Choosing the biaxial strain in the (100) plane that gives InAuS3 (C2/c) a target effective electron mass

The task: find the biaxial strain in the (100) plane at which InAuS3 (C2/c) has an effective electron mass of 0.74 mₑ, give or take 0.01 mₑ. Each trial is a PBE calculation run in the unnamed plane-wave code. Only the settings -2.4, -1.2, 0, +1.2 and +2.4 % are open to us, so we work with these.

We start at 0 %. The result is 0.64 mₑ.

The value is below the target, but a single run does not show the direction. A second run at +1.2 % gives 0.69 mₑ.

Drawing a straight line through the last two points, we expect the target near +2.4 %. We run the closest setting, +2.4 %, and get 0.73 mₑ.

That is within the tolerance of the target, so no further runs are needed.

The runs described above are summarised below, from first to last.

| strain (%) | electron mass (mₑ) |
|---|---|
| 0 | 0.64 |
| 1.2 | 0.69 |
| 2.4 | 0.73 |